We look for a crystal among 11 crystals that contain sulfur with a density of 2.6 g/cm³, to within 0.1 g/cm³. Each candidate is calculated separately, using MACE-MPA-0 in MACE 0.3.16. Each candidate's mean atomic mass is known in advance. The values are:

```json
[
  {"candidate": "Sn2PbSeS2", "structure": "Cmcm", "mean atomic mass (u)": 98.0},
  {"candidate": "Cd4PbS5", "structure": "C2/m", "mean atomic mass (u)": 81.7},
  {"candidate": "Hf2SN2", "structure": "Immm", "mean atomic mass (u)": 83.4},
  {"candidate": "KYHf2S6", "structure": "Amm2", "mean atomic mass (u)": 67.7},
  {"candidate": "Lu2NiSiS6", "structure": "P4/mmm", "mean atomic mass (u)": 62.9},
  {"candidate": "TiCrAgS4", "structure": "Imma", "mean atomic mass (u)": 48.0},
  {"candidate": "La3AgSiS7", "structure": "P6_3", "mean atomic mass (u)": 64.8},
  {"candidate": "Mg2SeS", "structure": "P-4m2", "mean atomic mass (u)": 39.9},
  {"candidate": "FeCu2SnS4", "structure": "I-42m", "mean atomic mass (u)": 53.7},
  {"candidate": "Cd3SO2", "structure": "P-3m1", "mean atomic mass (u)": 66.9},
  {"candidate": "Cs4MnCoS4", "structure": "I222", "mean atomic mass (u)": 77.4}
]
```

For crystals that contain sulfur, earlier results suggest that the density is mostly higher when the mean atomic mass is higher. The choice of candidates follows this trend.

Our first calculation, for Lu2NiSiS6, gives a density of 5.6 g/cm³. The target lies below this result, so the search continues with Mg2SeS, which has a lower mean atomic mass of 39.9 u. It yields 2.6 g/cm³. Its result is within the tolerance, so the search stops here with this crystal as the answer.